Calculations with PBEsol in VASP 6.6.1 locate the biaxial strain in the (001) plane that brings the mean nearest-neighbour distance of W2MoSi6 (C222) to 2.5467 Å, within 0.0007 Å. The runs are restricted to 0, +1, +2 and +3 %.

A first calculation at 0 % yields 2.5560 Å. With the first run at the end of the range already too high, the remaining candidates lie on one side. Of these, +2 % comes next and gives 2.5465 Å. This is within the tolerance of the target, and the search ends. The exact target of 2.5467 Å corresponds, by interpolation, to about +1.96 %.